### Setting the minimum direct gap of ScAlGaN3 (P3m1) by means of the shear strain between [1-100] and [11-20]

To find the shear strain between [1-100] and [11-20] that gives ScAlGaN3 (P3m1) a minimum direct gap of 3.54 eV within 0.02 eV, I ran a series of GLLB-SC calculations with GPAW. I took the structures from an earlier relaxation with PBE. Only a fixed set of settings could be run, namely 0, +1.8, +3.6 and +5.4 %.

I began at +3.6 %, which gave 3.39 eV. Too low a value and no indication of direction led to a second run, at +1.8 %, which yielded 3.53 eV. The result meets the target of 3.54 eV within the tolerance, which ended the search after two runs.